### Finding a crystal with the wanted density among crystals that contain yttrium

We have 8 crystals that contain yttrium and want the one whose density is 5.26 g/cm³, give or take 0.09 g/cm³. Using PET-OMat-S+D3(BJ) in UPET, we compute the density candidate by candidate.

The table below gives the mean atomic mass of each candidate, which is known beforehand.

```json
[
  {"candidate": "YTaO4 (P2_1)", "mean atomic mass (u)": 55.64},
  {"candidate": "YScN2 (I4_1/amd)", "mean atomic mass (u)": 40.47},
  {"candidate": "YN (rock salt)", "mean atomic mass (u)": 51.46},
  {"candidate": "YInN2 (I4_1/amd)", "mean atomic mass (u)": 57.94},
  {"candidate": "Y2Al3B3N8 (Pm)", "mean atomic mass (u)": 25.20},
  {"candidate": "YGaIn2O6 (R3)", "mean atomic mass (u)": 48.43},
  {"candidate": "LuYAl2O6 (Fm-3m)", "mean atomic mass (u)": 41.38},
  {"candidate": "Y2In3N5 (R-3m)", "mean atomic mass (u)": 59.23}
]
```

For crystals that contain yttrium, earlier results suggest a simple rule: a higher mean atomic mass mostly means a higher density. We follow it here.

Starting with YN, we get 5.94 g/cm³. Since the result is above the target, we pick YGaIn2O6, with a lower mean atomic mass of 48.43 u. Result: 6.44 g/cm³. The rule of thumb fails for YGaIn2O6, whose result moves away from the target. The mean atomic mass is not everything, so the search goes on. Since the result is above the target, we pick YScN2, with a lower mean atomic mass of 40.47 u. Result: 5.23 g/cm³. That matches 5.26 g/cm³ within the tolerance, so this crystal is our answer.